The aim is to find, among 11 films that contain nickel, a crystal whose density of states near the Fermi level is within 0.02 states/eV per atom of 0.83 states/eV per atom. Each candidate is calculated in turn with optB88-vdW in CP2K 2026.2. Earlier calculations give the following values of mean nearest-neighbour distance for the candidates.

```
candidate	crystal structure	film	mean nearest-neighbour distance (Å)
Al2NiCuAg(001)	–	9 Å, Ni at the surface	2.41
NiPdSiGe(100)	–	8 Å, Ge at the surface	2.37
Zr2Ni5Pd5Si5Ge3(100)	–	8 Å, Zr at the surface	2.40
NiPt2IrSi4(100)	–	7 Å, Ni at the surface	2.34
AlNi(110)	CsCl type	8.2 Å	2.45
Ni3IrSi4(001)	–	11 Å, Ir at the surface	2.30
NiSi(001)	–	11 Å, Ni at the surface	2.28
HfNi(001)	–	8 Å, Hf at the surface	2.57
NiCu5(100)	C2/m	8.2 Å	2.52
HfNi3Si4(001)	–	11 Å, Hf at the surface	2.34
HfTiNi2(001)	–	8 Å, Ti at the surface	2.48
```

Among films that contain nickel, a larger mean nearest-neighbour distance has mostly gone with a higher density of states near the Fermi level in earlier results. The choice is guided by this.

We start with NiSi(001), whose density of states near the Fermi level comes out as 0.39 states/eV per atom.

Since the result is too low, we turn to a larger mean nearest-neighbour distance and take AlNi(110) (2.45 Å). It gives 0.50 states/eV per atom.

This is too low, so a crystal with a larger mean nearest-neighbour distance follows: HfNi(001) (2.57 Å), which gives 0.84 states/eV per atom.

This crystal matches the target of 0.83 states/eV per atom within tolerance and is the one sought, found after three runs.